Si3GeSnC3 (P3m1): the biaxial strain in the (11-20) plane that gives the wanted volume per atom

The aim is a volume per atom of 14.712 Å³ for Si3GeSnC3 (P3m1), within 0.030 Å³. The biaxial strain in the (11-20) plane required is searched for with PET-OMat-S in UPET. Calculations are available for -1.2, 0, +1.2 and +2.4 % only.

The search is started at 0 %, which gives 14.222 Å³.

So far the value is too low. +2.4 % is tried next, since stretching a crystal usually gives it more volume. It gives 14.696 Å³. The target of 14.712 Å³ is met within the tolerance, and the search is stopped.